# Setting strain along [010] under uniaxial stress to obtain a target transverse strain for Li3VO4 (Pmn2_1)

This search looked for the strain along [010] under uniaxial stress that brought the transverse strain of Li3VO4 (Pmn2_1) to -0.37 %, with a tolerance of 0.05 %, using PBE in VASP 6.6.1. The workflow allowed runs at -1.6, -0.8, +0.8 and +1.6 % and at no other settings.

At -1.6 %, the first run gave 0.47 %. Because a crystal that is stretched in one direction usually shrinks across it, a result that was too high indicated which side to search next. The workflow ran -0.8 % and obtained 0.24 %. A straight line through the last two runs reached the target at about +1.32 %. The nearest setting available was +1.6 %, which gave -0.46 %. Because the target lay between the results for -0.8 % and +1.6 %, the search continued at +0.8 %. This gave -0.23 %. Between the neighbouring settings +0.8 % and +1.6 % the result crossed the target of -0.37 %, but neither setting gave a value within the tolerance, so no setting was found. The closest was +1.6 % at -0.46 %. On a straight line between the two results, the target was reached at about +1.29 %.